This entry records the search for the biaxial strain in the (0001) plane at which the mean nearest-neighbour distance of Ag3AsSe3 (R3c) reaches 2.488 Å, within 0.001 Å. Each run is a PET-MAD-S 1.6 calculation performed in UPET. Calculations are available only at the following settings: -1.5, -0.75, 0, +0.75 and +1.5 %.

A first calculation at 0 % returns 2.491 Å. So far the result is too high. It is known that stretching a crystal usually moves its atoms apart. The search therefore moves to -1.5 %, which yields 2.485 Å. A straight line through the last two runs reaches the target at about -0.75 %. The nearest available setting is -0.75 %, which gives 2.488 Å. This is close enough to the target of 2.488 Å to satisfy the tolerance. The search therefore ends, having required three runs.